To find the biaxial strain in the (010) plane that brings the volume per atom of NiAg2Pd (Pmmm) to 15.437 Å³ within 0.010 Å³, runs with PBE in GPAW are made at several settings. Runs could be performed at -0.8, 0, +0.8 and +1.6 % and at no other settings.

At +0.8 %, the first run yields 15.472 Å³.

Here the value was too high, and stretching a crystal usually gives it more volume. The next setting chosen on that basis was 0 %, giving 15.415 Å³.

No setting met the target. The neighbouring settings 0 % and +0.8 % bracket the target of 15.437 Å³, but neither result falls within the tolerance. The closer of the two is 0 %, with 15.415 Å³, and a straight line between the two results reaches the target at about +0.31 %.